The question here is at which biaxial strain in the (001) plane the band gap of PbTiO3 (I4/m) reaches 2.45 eV, within 0.01 eV. I answer it with calculations using PBE in VASP 6.6.1. Runs are possible only at the following settings: -1.5, -0.75, 0, +0.75 and +1.5 %.

First run: at 0 %, the value is 2.38 eV.

This is below the target. To see how the value responds, I run at +1.5 % as well and get 2.45 eV. The target of 2.45 eV is now met within the tolerance, so the search ends after two runs.